The pressure at which Ga3AlAs4 (P-43m) attains a chosen mean nearest-neighbour distance

Here the question is at which pressure the mean nearest-neighbour distance of Ga3AlAs4 (P-43m) comes to 2.410 Å (within 0.003 Å). Calculations with PBEsol in ABINIT 10.8.3 provide the answer. Runs are available at 0, 2, 4 and 6 GPa and at no other settings.

The first run, at 0 GPa, gives 2.453 Å. The value so far is too high. Since pressure usually brings the atoms closer together, the next run moved to 4 GPa, which gave 2.412 Å. This is close enough to 2.410 Å to satisfy the tolerance, and the search stops at this point.